Finding the pressure at which La2CoPdSi4 (Amm2) reaches a set mean nearest-neighbour distance

Problem: at which pressure does the mean nearest-neighbour distance of La2CoPdSi4 (Amm2) reach 2.490 Å, within 0.004 Å? Calculations with PBEsol in CP2K answer this. Runs can be done only at 0, 4, 8 and 16 GPa.

A first calculation at 0 GPa yields 2.531 Å. Here the value is too high. It is known that pressure usually brings the atoms closer together, so 4 GPa is chosen next. The run gives 2.510 Å. By a linear estimate from the last two runs, the target lies near 7.8 GPa. The closest setting available, 8 GPa, gives 2.489 Å. This is within the tolerance, so the search ends here.